Our target is a band gap of 6.891 eV for Cs2ZrF6 (P-3m1), with a tolerance of 0.006 eV. The quantity to vary is the thickness of a film with (10-10) faces. Calculations are done with LDA in GPAW 26.7.0. The allowed settings are 5.4, 10.7, 16.1 and 21.4 Å, and no others.

We begin at 10.7 Å. The result is 6.844 eV. The result is below the target. To learn which way the value moves, we run at 21.4 Å. This gives 6.893 eV. The tolerance is met. The search took two runs.